Which biaxial strain in the (0001) plane gives CuAu3Sn4 (P-3m1) an in-plane stress of -2.915 GPa, to within 0.300 GPa? We find out by calculating with PBE in VASP. We can only run calculations at -2, -1, +1 and +2 %, so those are the settings we have to work with.

Our first try is at -1 %, and it comes out at -1.403 GPa. Right now we are too high. Here the physics helps: more stretching needs more tensile stress. That points us to -2 %, which gives -2.846 GPa. That is within the tolerance, so we stop here after two runs.